For 10 crystals that contain tin, the aim was to find one with an effective electron mass of 0.289 mₑ, within 0.009 mₑ. The effective electron mass was obtained one candidate at a time, with PBEsol in VASP. For each candidate the band gap was known beforehand from earlier calculations, as shown in the following table.

```
candidate	structure	band gap (eV)
MgZnSnSe4	Ama2	1.13
Hf2GeSnO8	Cmm2	2.48
SiSn3O8	P3	2.27
Na2ZnSnO4	P1	1.37
Cs4HfSnCl12	R-3m	2.96
ZrHfSn2Pb4O12	Amm2	2.32
Li4SnO4	Cmcm	2.72
Ca2ZrSnO6	Amm2	3.24
Sr2ZrSnO6	Pmm2	2.63
HfSiGeSnO8	I-4	2.72
```

The candidates were chosen with the help of earlier results for crystals that contain tin, in which a larger band gap mostly goes together with a larger effective electron mass. A value of 0.321 mₑ was obtained for Sr2ZrSnO6, the first candidate. Too high a result was obtained, and the next candidate, ZrHfSn2Pb4O12, was picked for its smaller band gap of 2.32 eV. Its result is 0.338 mₑ. For ZrHfSn2Pb4O12, the result went the wrong way, which shows that the band gap does not decide everything. The search was continued from there. To bring the result down, Na2ZnSnO4 was taken next, as its band gap of 1.37 eV is smaller. It gave 0.290 mₑ. The target of 0.289 mₑ is met within the tolerance, so this crystal is the one that was sought.